For SrTiSi2 (Pmc2_1), the aim is a density of states near the Fermi level of 0.829 states/eV per atom, within 0.003 states/eV per atom. The question is what pressure gets there, and PBEsol calculations in FLEUR MaX-R8.1 answer it. Here the choice is restricted: a run can be set up at 0, 2, 4 and 8 GPa, but nowhere else.

At 0 GPa, the starting point, the result is 0.854 states/eV per atom. With the first run at a limit of the range and its value too high, the remaining candidates all lie on one side. Trying 4 GPa next gives 0.820 states/eV per atom. One result at 0 GPa is on one side of the target, one at 4 GPa on the other. A run at 2 GPa in between gives 0.837 states/eV per atom. Neither 2 GPa nor 4 GPa lands within the tolerance, although these neighbouring settings give results on either side of 0.829 states/eV per atom. The nearer one is 2 GPa, with 0.837 states/eV per atom. Interpolating in a straight line, the target would be reached at about 2.9 GPa.